Calculations with PBEsol, run in VASP, are used to find the biaxial strain in the (0001) plane that gives MgZn4O5 (P3m1) a strain normal to the plane of −1.117 % within 0.100 %. Only the settings -1, -0.5, +0.5 and +1 % are available for runs.

Starting at +0.5 %, the result is −0.532 %. It is known that a crystal that is stretched in a plane usually gets thinner across it. With the current value too high, this points to +1 % as the next setting, which gives −1.075 %. This agrees with the target of −1.117 % within the tolerance. The search stops.